### Finding the biaxial strain in the (001) plane at which Cu3AsS4 (Pmn2_1) reaches a target mean nearest-neighbour distance

Which biaxial strain in the (001) plane gives Cu3AsS4 (Pmn2_1) a mean nearest-neighbour distance of 2.2933 Å, allowing 0.0005 Å? The answer comes from calculations with PET-OMat-S, run in UPET 0.3.1. Runs can only be done at 0, +0.5, +1 and +1.5 %. Nothing in between is available.

The first run, at 0 %, gives 2.2831 Å.

So far the result is too low. It is known that stretching a crystal usually moves its atoms apart. This points to +0.5 % as the next setting, and it gives 2.2875 Å.

A straight line through the last two runs reaches the target at about +1.16 %. The nearest available setting is +1 %, which gives 2.2908 Å.

A straight line through the two latest runs crosses the target at about +1.38 %. The run at +1.5 %, nearest to this, gives 2.2934 Å.

This lies within the tolerance, and the search ends.

Below, the runs discussed above are listed in the sequence in which they were performed.

\begin{tabular}{lr}
\hline
strain (\%) & mean nearest-neighbour distance (Å) \\
\hline
0 & 2.2831 \\
0.5 & 2.2875 \\
1 & 2.2908 \\
1.5 & 2.2934 \\
\hline
\end{tabular}